Using PBE in VASP, we searched for the pressure at which the mean nearest-neighbour distance of Sr2RuSnO6 (P4/mmm) equalled 2.1548 Å within 0.0020 Å. The available settings were 0, 2, 4 and 8 GPa, and no calculations were made between or beyond them.

The search started with a run at 0 GPa, which gave 2.1713 Å.

At this stage the value was too high. It is known that pressure usually brings the atoms closer together. The search therefore continued with 4 GPa, and the result was 2.1543 Å.

The result was close enough to 2.1548 Å, within the tolerance, and the search stopped here.